This section finds the biaxial strain in the (001) plane at which YAl3N4 (Cmmm) has a volume per atom of 10.361 Å³, within 0.040 Å³. The runs use PBE in VASP 6.6.1. The calculations cover only the settings -1.5, 0, +1.5 and +3 %.

Starting at -1.5 %, the value is 9.908 Å³. The result so far is too low. Since stretching a crystal usually gives it more volume, the next setting is +1.5 %. It gives 10.372 Å³. This meets the target of 10.361 Å³ within the tolerance. The search is complete.